We want to know the biaxial strain in the (0001) plane for which the band gap of W4Se7S (P3m1) comes to 0.539 eV within 0.010 eV. Calculations with PBE+D3(BJ), carried out in VASP, will tell us. Only -2, -1, 0, +1 and +2 % are available as settings for the runs, and any answer must be chosen from among them.

A first run at 0 % gives a value of 0.736 eV. The value lies above the target. Since one run does not show the direction, we try −2 % next, which gives 0.777 eV.

Since the last step made things worse, we turn around and go to +1 %, obtaining 0.725 eV. That moved us towards the target without reaching it, so the next run is further on, at +2 %. It gives 0.541 eV. Since the value now falls within the tolerance, no further runs are needed, and the search finishes after four runs.